### Finding the biaxial strain in the (001) plane that gives NbP (I4_1md) a specified volume per atom

For NbP (I4_1md), the biaxial strain in the (001) plane is sought at which the volume per atom equals 15.97 Å³ within a tolerance of 0.01 Å³. The calculations are done with r2SCAN in the unnamed plane-wave code. A run may be performed at each of the settings -0.5, 0, +0.5 and +1 %, but at no other setting.

The search begins at -0.5 %, where the result is 15.88 Å³.

The current value is too low. It is known that stretching a crystal usually gives it more volume, so the search continues with 0 %, which yields 15.97 Å³.

This lies within the tolerance of the target value, and no further runs are needed.